### Selecting from crystals of four elements by minimum direct gap

The question was which of 11 crystals of four elements came to a minimum direct gap of 3.554 eV, within 0.200 eV. Candidates were calculated one after the other with HSE06@PBE in GPAW. Geometry: relaxed with PBE prior to the calculations recorded here.

Listed below is the mean atomic mass of each candidate, known in advance.

```
candidate            mean atomic mass (u)
Sr2NbBiO6 (Pmm2)                     57.3
Zn3CdSe2S2 (P3m1)                    66.3
AlGaSbAs (P3m1)                      73.3
Mg2SiGeN4 (Pc)                       25.7
Li2PdP2O7 (Imma)                     24.5
Hg4GeSnSe8 (C2)                     116.1
RbPH2O4 (P2_1/c)                     22.8
Ga2BAsN4 (Pm)                        35.2
Cs2BaPbCl6 (P4/mmm)                  82.3
HgWTeO6 (P-42_1m)                    67.6
Tl12Br8NF (P4/m)                    142.0
```

The next candidate was chosen using earlier results for crystals of four elements, in which a higher mean atomic mass mostly came with a smaller minimum direct gap.

First candidate: RbPH2O4. Its minimum direct gap came out as 6.894 eV.

Too high, so a crystal with a higher mean atomic mass was taken next: Cs2BaPbCl6 (mean atomic mass 82.3 u). It gave 3.583 eV.

That matched the target of 3.554 eV within the tolerance, and the search among crystals stopped here.